Which of 11 films with (001) faces that contain palladium has a net spin moment per atom of 1.8 μB, within 0.1 μB? We calculate the net spin moment per atom for one candidate at a time, using PBEsol in GPAW. For each candidate, the density of states near the Fermi level is already known from earlier calculations. The table shows these values.

| candidate | crystal structure | film | DOS within 0.2 eV of the Fermi level (states/eV per atom) |
|---|---|---|---|
| Ni2PdPt(001) | – | 9 Å, Pt at the surface | 1.49 |
| Co2PdRh(001) | – | 9 Å, Rh at the surface | 1.26 |
| Ni5Pd(001) | P2/m | 18.3 Å | 1.70 |
| Fe2CoPd(001) | Cmcm | 8.1 Å | 0.87 |
| Co4Ni2Pd3(001) | – | 12 Å, Ni at the surface | 1.39 |
| Ni3Pd2(001) | Immm | 6.6 Å | 1.71 |
| Co3Pd2(001) | C2/m | 8.2 Å | 1.16 |
| Fe2Co4Pd3(001) | – | 12 Å, Fe at the surface | 1.23 |
| Co2PdPt(001) | – | 9 Å, Pt at the surface | 1.18 |
| CoNi2Pd(001) | – | 9 Å, Co at the surface | 1.51 |
| NiPd(001) | – | 9 Å, Pd at the surface | 1.49 |

Among films with (001) faces that contain palladium, a higher density of states near the Fermi level mostly goes with a smaller net spin moment per atom. This is known from earlier results. It guided my choice.

Our first candidate is Co2PdPt(001), with a calculated net spin moment per atom of 1.2 μB.

The value is too low, so the next crystal needs a lower density of states near the Fermi level. We try Fe2CoPd(001) (0.87 states/eV per atom) and get 2.0 μB.

Since the result is too high, we look for a higher density of states near the Fermi level. Co3Pd2(001) has 1.16 states/eV per atom. Its result is 1.3 μB.

At this point no candidate is left to try in the expected range. The search rule and the earlier results put the density of states near the Fermi level of the wanted crystal between 0.87 states/eV per atom and 1.16 states/eV per atom. The closest we found was Fe2CoPd(001), at 2.0 μB. The search ends without a crystal that fits.